Goal: the biaxial strain in the (0001) plane at which ZnHgSeS (R3m) has a strain normal to the plane of −0.920 %, within 0.090 %. Calculations with PET-OMAD-S+D3(BJ) in UPET. The settings are limited to -1, -0.5, +0.5 and +1 %.

First run at +0.5 %: −0.433 %.

The value is too high. Since a crystal that is stretched in a plane usually gets thinner across it, the next setting is +1 %, which gives −0.860 %. This lies within tolerance. No further runs are needed.